Here, 8 crystals that contain boron are candidates. One of them should have a density of states near the Fermi level of 0.21 states/eV per atom, within 0.01 states/eV per atom. The candidates are calculated one by one with PBE, using SIESTA. For the structures, an earlier relaxation with r2SCAN was used.

For each candidate, the mean atomic mass is known in advance. The values are as follows.

| candidate | structure | mean atomic mass (u) |
|---|---|---|
| B4SbN3 | Cm | 25.9 |
| AlB3Sb2P2 | Amm2 | 45.6 |
| Re3B | Cmcm | 142.4 |
| NaPt3B | P6/mmm | 123.8 |
| Ru2BC | R-3m | 56.2 |
| YSc2BN4 | I4/mmm | 30.7 |
| Nb2BC | R-3m | 52.2 |
| Mo2BC | R-3m | 53.7 |

It has been found for crystals that contain boron that, where the mean atomic mass is higher, the density of states near the Fermi level is mostly higher as well. This guides the search.

1. First, Nb2BC is calculated. The result is 0.40 states/eV per atom.
2. The result is too high. A lower mean atomic mass is therefore sought. B4SbN3 is chosen (25.9 u), and it gives 0.21 states/eV per atom.

With this crystal, the search is complete after two runs.